Suppose we need a crystal with a density of 7.8 g/cm³, within 0.1 g/cm³, and we have 11 crystals that contain mercury to choose from. The density is calculated with PBEsol in VASP 6.6.1, one candidate at a time. The following table lists the candidates together with their mean atomic mass, which is already known.

| candidate | mean atomic mass (u) |
|---|---|
| ZnCd2Hg3Te3S3 (Cm) | 114 |
| AgHgBr2 (R3m) | 117 |
| Cd5HgTe6 (Cm) | 127 |
| BaSr2Ca3Hg4 (Pm) | 124 |
| Hg5TeSe2S2 (Imm2) | 135 |
| SrCaHgSn (I-4m2) | 112 |
| KHgSb (P6_3/mmc) | 120 |
| Zn3Hg2Te5 (I-4m2) | 124 |
| HgCdTe2 (Pmc2_1) | 142 |
| HgPbSe (P4/nmm) | 162 |
| Ag2HgGeTe3Se (Aem2) | 119 |

For crystals that contain mercury, earlier results suggest that a higher mean atomic mass usually goes together with a higher density. This gives us a useful hint about which candidate to try next.

A first calculation for HgPbSe gives 9.8 g/cm³. The result is too high. Following our rule, we turn to Hg5TeSe2S2, which has a lower mean atomic mass of 135 u, and obtain 7.8 g/cm³. With this result we have found the crystal we were after, and no further calculations are needed. In total, the search for 7.8 g/cm³ took two runs.